This section searches 14 crystals of space group C2/m for one whose band gap is 0.470 eV, within 0.030 eV. Each candidate is calculated separately with LDA in GPAW. Structural relaxation preceded these calculations and was performed with r2SCAN+D3(BJ).

For each candidate, the mean atomic mass is known in advance. The values are:

```
candidate	mean atomic mass (u)
HfPtSe4	114.91
SiBr3	66.95
PtSnS4	73.67
Zr3HfS8	59.05
GaTe	98.66
GeSn2Se6	87.10
NbBr4	82.50
Sb2AsTeSe	105.00
TeBr	103.75
ZrSeS	67.42
ZrSi3S8	36.00
NbTe2	116.04
Hf2TaNbTe8	137.64
Sc6Te7Se2	88.06
```

The choice was guided by a trend found in earlier results for crystals of space group C2/m: where the mean atomic mass is higher, the band gap is mostly smaller.

The search begins with Sb2AsTeSe, which gives 0.000 eV.

Since the result is too low, Sc6Te7Se2 is chosen next for its lower mean atomic mass of 88.06 u. Its calculated value is 0.572 eV.

This result is too high, so a crystal with a higher mean atomic mass is taken next: GaTe, with 98.66 u. It gives 0.868 eV.

The calculation for GaTe moved the result away from the target, in contradiction to the rule of thumb. The mean atomic mass alone does not decide the outcome, and further candidates are calculated. Since the result is too high, TeBr is chosen next for its higher mean atomic mass of 103.75 u. Its calculated value is 0.469 eV.

This crystal is therefore the one sought.